# Lattice parameter b of In3AsP2 (Cm) as a function of share of In replaced by Al

This section finds, by PET-MAD-S 1.6+D3(BJ) calculations in UPET, the share of In replaced by Al at which the lattice parameter b of In3AsP2 (Cm) comes within 0.0100 Å of 4.0291 Å. Calculations are available only at 0, 33.3, 50, 83.3 and 100 %.

An initial calculation at 100 % gives 3.8950 Å. Run 1 was placed at a boundary setting and returned a value below the target. All remaining candidates lie on one side of it. The next run, at 50 %, returned 4.0309 Å. This meets the target within the tolerance. No further runs were made. The setting for exactly 4.0291 Å, interpolated from the runs, is about 50.7 %.